The aim here is to identify, among 12 crystals that contain germanium, a crystal whose density of states near the Fermi level equals 0.084 states/eV per atom within 0.010 states/eV per atom. Candidates are calculated one after another with HSE06 in the unnamed code. These calculations start from structures that had already been relaxed with r2SCAN. For each candidate, the mean atomic mass is already available and is listed below.

| candidate | mean atomic mass (u) |
|---|---|
| SiGe2Pb3 (P3m1) | 132 |
| YPd2Ge2 (I4/mmm) | 89 |
| Ti3TaSi2Ge2 (Pmmm) | 66 |
| GeSn3 (I-42d) | 107 |
| Ge2Sn3 (Cm) | 100 |
| Ti3VSi2Ge2 (Pmmm) | 49 |
| TaGe2 (P6_222) | 109 |
| Ti3NbSi2Ge2 (Pmmm) | 55 |
| Ti3MoGe2 (P-3m1) | 64 |
| Ti3WSi2Ge2 (Pmmm) | 66 |
| NiPdGe2 (P2_1/m) | 78 |
| WMoSi2Ge2 (Amm2) | 80 |

For crystals that contain germanium, earlier results suggest that a higher mean atomic mass usually accompanies a lower density of states near the Fermi level, and the candidates are chosen with this in mind. The first calculation, for TaGe2, gives a density of states near the Fermi level of 0.306 states/eV per atom. Since the value exceeds the target, the next candidate should have a higher mean atomic mass. The choice falls on SiGe2Pb3 (132 u), which gives 0.085 states/eV per atom. This identifies the crystal sought, and the search concludes after two runs.